# Searching films with (110) faces that contain antimony for one with the wanted electron affinity

Here is how I searched 8 films with (110) faces that contain antimony for an electron affinity of 3.804 eV, to within 0.020 eV. Each candidate was calculated separately with r2SCAN+rVV10 in VASP 6.6.1. I should mention that the geometries were relaxed beforehand with PBEsol. From earlier calculations, the band gap of each candidate is already known:

\begin{tabular}{lrrr}
\hline
candidate & crystal structure & film & band gap (eV) \\
\hline
AlSb(110) & – & 13 Å, Sb at the surface & 0.8 \\
Ga5Sb2As3(110) & – & 10 Å, Sb at the surface & 0.5 \\
In2SbAs(110) & – & 9 Å, As at the surface & 0.9 \\
Sb4Te3Se3(110) & P-1 & 14.0 Å & 0.5 \\
InSb(110) & zinc blende & 9.2 Å & 1.0 \\
Al3Sb2P(110) & – & 13 Å, P at the surface & 0.8 \\
In5Sb2P3(110) & – & 10 Å, Sb at the surface & 0.5 \\
ZnSnSb2(110) & I-42d & 8.9 Å & 0.2 \\
\hline
\end{tabular}

For films with (110) faces that contain antimony, previous results suggest that a larger band gap tends to mean a smaller electron affinity, and I picked candidates accordingly. I began with In2SbAs(110) and found an electron affinity of 4.054 eV. That was too high. I tried InSb(110) next, with a band gap of 1.0 eV, which is larger, and found 3.807 eV. So this one fits, and I did not need to look further.